# Searching crystals of space group I4/mcm for a target elastic constant C13

Which of 12 crystals of space group I4/mcm has an elastic constant C13 of 91 GPa, within 3 GPa? The elastic constant C13 is determined for one candidate at a time with UPET 0.3.1 using PET-OMAD-S. The volume per atom of each candidate is known from earlier calculations and is listed in the following table.

```
candidate	volume per atom (Å³)
Zr2Fe	17.936
K4PbTe3	35.423
Al2Cu	14.459
Ti2Fe	14.401
InTlS2	24.778
NbV4Si3	13.404
GaPt3	14.723
KAuF4	17.240
BaZrO3	14.616
Sc2Ir	19.460
Hf2Ge	18.838
Hf2Si	18.223
```

For crystals of space group I4/mcm, earlier results show that the volume per atom and the elastic constant C13 mostly move in opposite directions, with a larger volume per atom usually coinciding with a lower elastic constant C13, and the search made use of this.

1. The search starts with NbV4Si3, for which the calculation gives 100 GPa.
2. As the result exceeds the target, the search turns to a crystal with a larger volume per atom, namely BaZrO3 (14.616 Å³), and obtains 89 GPa.

The crystal thus satisfies the requirement, and the search concluded after two runs.